Which of the crystals of space group P4/mmm meets a set net spin moment per atom

Among 15 crystals of space group P4/mmm, we look for a net spin moment per atom of 1.297 μB within 0.060 μB. Candidates are run one after another with PBEsol in VASP 6.6.1. Structural relaxation was done separately, with PBE. Known values of the density of states near the Fermi level, taken from earlier calculations, are given for all candidates in the table.

```
candidate  DOS within 0.2 eV of the Fermi level (states/eV per atom)
Fe3Co2Pd                                                        0.71
BeFeNi2                                                         0.54
Sr2NbFeO6                                                       0.27
FePbO2                                                          0.54
BaFe2PbO6                                                       0.23
MgFeO2                                                          0.44
Mn2ZnAl                                                         0.73
Mn2HgPb                                                         0.97
SrFeO2                                                          0.49
SrFe2PbO6                                                       0.22
LaV2AgO6                                                        0.33
SrFeNO2                                                         0.45
K2FeCuBr6                                                       0.59
Co7Cu                                                           1.16
Fe2Co3Ni5                                                       1.40
```

For crystals of space group P4/mmm, earlier results mostly pair a higher density of states near the Fermi level with a larger net spin moment per atom. Candidates are picked with this in mind. A first run on Co7Cu yields 1.417 μB. Too high. Moving to a lower density of states near the Fermi level, we try Mn2HgPb (0.97 states/eV per atom) and get 1.957 μB. This run on Mn2HgPb went the wrong way, showing that density of states near the Fermi level is not the only factor. We continue the search. With the result too high, we turn to K2FeCuBr6, which has a lower density of states near the Fermi level (0.59 states/eV per atom). Result: 0.429 μB. A linear estimate based on the last two results gives a density of states near the Fermi level of about 0.81 states/eV per atom. Of the remaining crystals, Mn2ZnAl is closest at 0.73 states/eV per atom, and its result is 1.306 μB. With this result, the crystal that was looked for is found after four runs.